Goal: a volume per atom of 9.1 Å³ (within 0.1 Å³) for AlB7N8 (P-6m2), reached by changing the pressure. Calculations were done with r2SCAN+D3(BJ) in GPAW 26.7.0. Runs were only possible at 0, 1, 2 and 3 GPa.

A first run was made at 0 GPa and gave 9.8 Å³.

Because pressure lowers the volume per atom and the last result was too high, the next setting followed directly: 2 GPa. Its run gave 9.3 Å³.

The last two runs, joined by a straight line, pointed to about 2.8 GPa. The next run was at 3 GPa, the nearest available setting, and gave 9.1 Å³.

It lay within the tolerance, and the search stopped there.